To find the share of Ca replaced by Cd for which the Young's modulus of CaF2 (fluorite) equals 91.0 GPa within 1.0 GPa, we run a series of PBEsol calculations in VASP. Runs are only possible at the following settings: 0, 25, 50, 75 and 100 %.

Our first run is at 100 % and gives 86.7 GPa. With the first run already at an end of the range and its value too low, there was just one direction left to go. Moving that way to 50 % gave 96.0 GPa. A linear estimate through the two most recent results points to about 77 %. At 75 %, the nearest setting available, we get 91.2 GPa. That is within the tolerance, so the search stops here.